Search for a target minimum direct gap among crystals that contain selenium

The search seeks, among 10 crystals that contain selenium, one with a minimum direct gap of 2.786 eV to within 0.070 eV, calculating each candidate in turn with r2SCAN+D3(BJ)-ATM in the unnamed plane-wave code. Known values of mean atomic mass for the candidates are as follows.

```
candidate	structure	mean atomic mass (u)
MoTeSe	R3m	100.84
Rb2Se	antifluorite	83.30
MoSeS	P6_3mc	68.99
WMoSe2S2	P-6m2	83.64
TaNbSe5	P1	95.53
Al2GaInTeSe3	Cm	75.38
GaInSe2	R3m	85.62
Al4Se3S	P3m1	47.11
InSe	P-6m2	96.90
GaIn3Se4	Cm	91.26
```

In earlier results for crystals that contain selenium, those with a higher mean atomic mass mostly showed a smaller minimum direct gap. Candidates are chosen with this in mind. The first calculation, of GaIn3Se4, yields 0.871 eV. To raise the result, Al4Se3S, with a lower mean atomic mass of 47.11 u, is calculated next: 2.768 eV. The search ends here, as this crystal fulfils the requirement.